## Matching a wanted electron affinity within films with (110) faces

This section looks for an electron affinity of 0.746 eV, within 0.100 eV, among 12 films with (110) faces. We compute the electron affinity of each candidate separately, with PBEsol in GPAW 26.7.0. The following table lists the band gap of the candidates. All values come from earlier calculations.

```
candidate        crystal structure    film  band gap (eV)
CdS(110)               zinc blende  18.5 Å            1.3
InCuTe2(110)                 I-42d   6.5 Å            0.3
Cs2SnI4Br2(110)               Imm2   6.6 Å            0.8
GeSnTeSe(110)                 P4mm  11.8 Å            0.6
InAgSe2(110)                 I-42d   6.4 Å            1.2
KF(110)                  rock salt  20.6 Å            4.8
NaC(110)                  I4_1/acd  11.8 Å            3.1
SnPbTe2(110)                P4/mmm   9.5 Å            0.2
CaSe(110)                rock salt  10.4 Å            1.6
Zn2SiO4(110)                 I-42d  12.4 Å            2.2
HfSiO4(110)               I4_1/amd   9.3 Å            4.5
RbBr(110)                rock salt   7.3 Å            3.6
```

Among films with (110) faces, earlier results link a larger band gap to a smaller electron affinity in most cases. This guides the search. InAgSe2(110) is calculated first. It gives 4.397 eV. The result is too high. We turn to a larger band gap and choose KF(110) (4.8 eV). It yields 0.816 eV. This is the crystal that was looked for. The search took two runs.